**Fe2TeS6 (P4_2/mnm): matching a target net spin moment per atom by varying the pressure**

The question was at which pressure the net spin moment per atom of Fe2TeS6 (P4_2/mnm) reached 0.280 μB, within 0.010 μB. We answered it with LDA calculations in GPAW 26.7.0. The crystal structures had been relaxed with r2SCAN before these calculations. Runs were possible only at 0, 5, 10, 15 and 20 GPa.

We started at 0 GPa. The result was 0.503 μB.

The first run had used the setting at one end of the range. Its result was too high. Only settings on one side were left. The next was 10 GPa. It gave 0.286 μB. The target of 0.280 μB was met at 10 GPa, with 0.286 μB. That took two runs.